# Matching a wanted Debye temperature among crystals that contain cadmium

Which of 13 crystals that contain cadmium has a Debye temperature of 201.6 K, give or take 4.0 K? To answer this, we calculate the Debye temperature of one candidate after another, using PET-MAD-S 1.6 in UPET. The following table shows the volume per atom for each candidate, as obtained in earlier calculations.

```
candidate       structure  volume per atom (Å³)
Zn3CdTe4            P-43m                 30.10
ZnCd3Te2S2           Cmm2                 28.35
TiTl2CdTe4          I-42m                 32.77
Sr2CdPt               R3m                 36.39
Zn3CdF8              C2/m                 12.34
CdCu2SnSe2S2         Amm2                 22.84
Zn3Cd4Te7            Imm2                 32.20
Zn3CdTe2Se2          Fmm2                 27.04
ZnCdTe2               R3m                 31.75
MgCd5TeSe5             Cm                 29.37
HgCdSe2            Pmn2_1                 29.33
Cd2HgTe2S            P3m1                 31.91
CdSe          zinc blende                 28.86
```

We can guide the search with a trend seen in earlier results for crystals that contain cadmium: where the volume per atom is larger, the Debye temperature is mostly lower.

We begin the search with HgCdSe2, obtaining a Debye temperature of 160.7 K. Too low. A crystal with a smaller volume per atom should bring us closer, so we try CdCu2SnSe2S2 with 22.84 Å³, which gives 241.6 K. A straight line through the last two results puts the target at a volume per atom of about 26.05 Å³. Nearest remaining: Zn3CdTe2Se2 (27.04 Å³), which gives 223.8 K. Because the value is above the target, we look for a larger volume per atom and take CdSe (28.86 Å³). Its result is 181.5 K. From the last two results, a linear estimate gives a volume per atom of roughly 28.00 Å³. Among the candidates left, ZnCd3Te2S2 is nearest with 28.35 Å³. The result is 199.8 K. That makes this crystal the one sought, and no further candidates need to be checked.